# Search for a given band gap among crystals that contain oxygen

For 11 crystals that contain oxygen, the band gap is calculated successively with PBE+D3(BJ) in GPAW until one is found with a value of 5.5 eV, within 0.2 eV. The calculations rest on crystal structures obtained beforehand by relaxation with PBEsol. For all candidates, the mean atomic mass is available beforehand and appears in the table that follows.

```
candidate,mean atomic mass (u)
ZnCdO2 (Pmmm),52.4
NaAgO4 (P2/m),32.5
Mg2Zn2CdO5 (Cm),37.2
Mg2ZnO3 (Pmmm),27.0
CsO2 (I4/mmm),55.0
KCuO (P6_3/mmc),39.5
AlNO4 (P3_221),17.5
MgCdO2 (P4/mmm),42.2
Al3GaO6 (R32),24.7
Zn2GeO4 (I-42d),38.2
MgZnO2 (P-4m2),30.4
```

For crystals that contain oxygen, the band gap has been found in most cases to decrease as the mean atomic mass increases, which informs the selection of the next candidate. The first candidate is NaAgO4, and its band gap comes out at 0.0 eV. The value lies below the target. The next candidate is therefore Al3GaO6, with a lower mean atomic mass of 24.7 u, and its calculation yields 4.8 eV. This result is too low, so a crystal with a lower mean atomic mass is taken next: AlNO4, whose mean atomic mass is 17.5 u. It gives 5.5 eV. This crystal thus satisfies the condition of the search, which ends here.